The task is to find the biaxial strain in the (001) plane at which Co2NiRh (Pmm2) has a Sommerfeld coefficient of 14.5 mJ/(K²·mol of atoms), to within 0.1 mJ/(K²·mol of atoms). Calculations with PBEsol+DMFT, performed in w2dynamics 1.1.5 on the bands of Quantum ESPRESSO 7.5, provide the answer. All structures were first relaxed with PBEsol, and the calculations were then performed on them. The calculations assume a paramagnet at 600 K. Calculations can be carried out only at the following settings: -0.75, 0, +0.75 and +1.5 %.

We begin at +0.75 % and obtain 15.2 mJ/(K²·mol of atoms).

Too high so far. To find out which way the value moves, we try 0 % and obtain 14.5 mJ/(K²·mol of atoms).

This result lies within the tolerance of the target, and the search ends here.